Pressure and the lattice parameter c of Ti7C2N5 (C2/m)

The task is to find the pressure at which the lattice parameter c of Ti7C2N5 (C2/m) reaches 8.9418 Å, within 0.0060 Å. PBEsol calculations in VASP provide the answer. We can run calculations only at 0, 4, 8 and 12 GPa.

The search begins at 0 GPa, which gives 8.9801 Å. The current result is too high, and pressure usually shortens the lattice parameters. The search therefore tries 8 GPa next and obtains 8.9028 Å.

A linear estimate from the last two results points to roughly 4.0 GPa, so the next run goes to 4 GPa, the closest available setting, and returns 8.9411 Å. The result lies within the tolerance, which ends the search after three runs.